Locating a chosen volume per atom among crystals that contain palladium

The task is to find, among 11 crystals that contain palladium, one whose volume per atom is 12.4 Å³ within 0.2 Å³. Candidates are calculated one by one with r2SCAN, using VASP.

As a guide, the known mean atomic mass of each candidate is collected in the table that follows.

| candidate | structure | mean atomic mass (u) |
|---|---|---|
| FeNi2Pd | R3m | 69.91 |
| CoPd3Te2SeS | P3m1 | 93.05 |
| PdRh | P4/mmm | 104.66 |
| Ni7PdSi8 | Cm | 46.37 |
| Ti2TaPd3SiGe2 | Pm | 85.48 |
| Li3PdRu3O8 | R-3m | 37.23 |
| Co3PdSi4 | R3 | 49.44 |
| PdPt3SiGe3 | I4mm | 117.20 |
| Pd3IrSi4 | P4mm | 77.98 |
| FeNi6Pd | P4/mmm | 64.30 |
| InAuPd2 | Heusler | 131.16 |

In the search that follows, one guide is the trend seen earlier for crystals that contain palladium: where the mean atomic mass is higher, the volume per atom is mostly larger as well.

We begin with Li3PdRu3O8, which gives 10.1 Å³.

Being too low, the value points to a higher mean atomic mass. Accordingly, FeNi6Pd (64.30 u) is calculated next, giving 11.3 Å³.

Fitting a straight line to the last two results gives about 89.11 u as the mean atomic mass for the target. With 85.48 u, Ti2TaPd3SiGe2 is the nearest candidate left, and it comes out at 15.4 Å³.

Drawing a straight line through the last two points, one expects the target at a mean atomic mass of roughly 69.98 u. The nearest remaining crystal is FeNi2Pd, with 69.91 u, which yields 12.2 Å³.

Here the target of 12.4 Å³ is met, and the crystal in question has been found after four runs.